# Adjusting the pressure to set the maximum zone-centre phonon frequency without LO shift of Cs2PbO3 (Cmc2_1)

We look for the pressure that brings the maximum zone-centre phonon frequency without LO shift of Cs2PbO3 (Cmc2_1) to 575.33 cm⁻¹, with a tolerance of 2.00 cm⁻¹. The calculations use PBEsol as implemented in VASP. We can run calculations at 0, 1, 2 and 4 GPa, and at no other settings.

We start at 0 GPa, which gives 566.39 cm⁻¹. With the first run already at an end of the range and its value too low, there was just one direction left to go. Moving that way to 2 GPa gave 585.84 cm⁻¹.

From a linear estimate based on the last two runs, the target lies at about 0.9 GPa. Running at 1 GPa, the nearest available setting, yields 576.37 cm⁻¹. That is within the tolerance, so the search stops here.

For reference, every run described above is collected in the following table, in the order it was carried out.

<table>
<tr><th>pressure (GPa)</th><th>max. phonon at Γ, no LO shift (cm⁻¹)</th></tr>
<tr><td>0</td><td>566.39</td></tr>
<tr><td>2</td><td>585.84</td></tr>
<tr><td>1</td><td>576.37</td></tr>
</table>